We searched for the pressure that brought the lattice parameter a of BaS (rock salt) to 6.115 Å, to within 0.020 Å, using PBEsol+D3(BJ) calculations in GPAW. Only a fixed set of settings was available for the simulations: 0, 1.5, 3 and 6 GPa.

The first run, at 0 GPa, gave 6.276 Å. The value so far was too high. Since pressure usually shortens the lattice parameters, the next run used 1.5 GPa, which gave 6.218 Å. The last two runs, joined by a straight line, pointed to roughly 4.2 GPa. At 3 GPa, the closest setting on offer, the result was 6.167 Å. That step went the right way but not far enough, so the next run was at 6 GPa, further on. It gave 6.080 Å. The target of 6.115 Å lay between the results for 3 GPa and 6 GPa, two neighbouring settings, but neither came within the tolerance. The closer of the two was 6 GPa, at 6.080 Å. A straight line between the two results reached the target at about 4.8 GPa.

All of these runs are collected in the following table, in the order they were carried out.

```
pressure (GPa)  a (Å)
0               6.276
1.5             6.218
3               6.167
6               6.080
```